For YB2 (P6/mmm), the Fermi velocity depends on the biaxial strain in the (0001) plane. The aim is to find the setting that gives 6.01 ×10⁵ m/s within a tolerance of 0.01 ×10⁵ m/s, and PBE calculations in VASP are used for this. It is assumed that runs are possible at -3.6, -2.4, -1.2 and 0 % and at no other settings.

At 0 %, the calculation yields 6.13 ×10⁵ m/s.

The first run was made at the extreme setting, and the value obtained is too high. Only settings on one side remain, so -2.4 % is taken next. It gives 6.01 ×10⁵ m/s. This is within the tolerance, and the search is ended.